Searching crystals of three elements for a chosen volume per atom

To find a crystal with a volume per atom of 25.530 Å³, within 0.700 Å³, among 14 crystals of three elements, we calculate the volume per atom of the candidates one by one, with revTPSS in VASP 6.6.1.

For every candidate we already have the mean atomic mass, and the table gives it.

```
candidate                  mean atomic mass (u)
Cr2FeO4 (spinel)                          31.98
CaSnPb2 (P4/mmm)                         143.30
Sc3SnB (Pm-3m)                            52.88
GaB3P4 (P-43m)                            28.26
TiBiO3 (cubic perovskite)                 60.97
Ge3Sn5Pb2 (Cm)                           122.58
Al2AsP (P-4m2)                            39.96
Lu4Sb3P (Pm-3m)                          137.02
Ga2SbP (P-4m2)                            73.05
GaInAs2 (P3m1)                            83.60
HfSiO4 (P6_3mc)                           45.10
LuNbO4 (P-4m2)                            55.31
Pb2SeS (Cm)                              131.36
Pb2SeS (P4/mmm)                          131.36
```

For crystals of three elements, earlier results suggest that where the mean atomic mass is higher, the volume per atom is mostly larger as well. That points us toward the next candidate.

1. First we calculate LuNbO4 and obtain 10.876 Å³.
2. The result falls short of the target. Next comes CaSnPb2, with a higher mean atomic mass of 143.30 u, and it gives 28.191 Å³.
3. That is too high, so we turn to a crystal with a lower mean atomic mass: Pb2SeS (Cm), whose mean atomic mass is 131.36 u. It gives 27.942 Å³.
4. Since the value is too high, we pick a candidate with a lower mean atomic mass. That is Ge3Sn5Pb2, at 122.58 u, which yields 31.969 Å³.
5. With Ge3Sn5Pb2, the value went the wrong way despite the rule of thumb. Evidently the mean atomic mass is not the only factor, and the search goes on. We are above the target, so we move to a lower mean atomic mass and take GaInAs2 (83.60 u). The result is 25.720 Å³.

This is the crystal we were looking for, and the search ends here.